Which of 14 crystals of three elements has a minimum direct gap of 3.036 eV, within 0.100 eV? Candidates were calculated one at a time with PBE in VASP.

Values of the formation energy from earlier calculations are given below for all candidates.

| candidate | structure | formation energy (eV/atom) |
|---|---|---|
| LaInO3 | Pnma | -2.5235 |
| HfGe3O8 | C2/m | -2.0420 |
| CsSrI3 | cubic perovskite | -1.7614 |
| LaTaO4 | P-4m2 | -2.9186 |
| Be3CdO4 | I-42m | -2.1034 |
| AlIn2N3 | P-3m1 | -0.0752 |
| ScB3N4 | P-43m | -0.6193 |
| AlIn4P5 | R3m | -0.2926 |
| ZrSi3O8 | P3m1 | -2.8628 |
| Hg2As3I | C2/c | -0.1083 |
| CaV2O6 | C2/m | -2.6413 |
| LiCuCl2 | R-3m | -1.0233 |
| BiSbS3 | C2 | -0.2283 |
| Zr3GeO8 | C222 | -2.9366 |

For crystals of three elements, a higher formation energy had mostly gone with a smaller minimum direct gap in earlier results, and this was used to decide which candidate to try. First, Hg2As3I was calculated: 0.718 eV. This was too low, so a crystal with a lower formation energy came next: Be3CdO4, whose formation energy was -2.1034 eV/atom. It gave 3.057 eV. The crystal sought had been found, after two runs.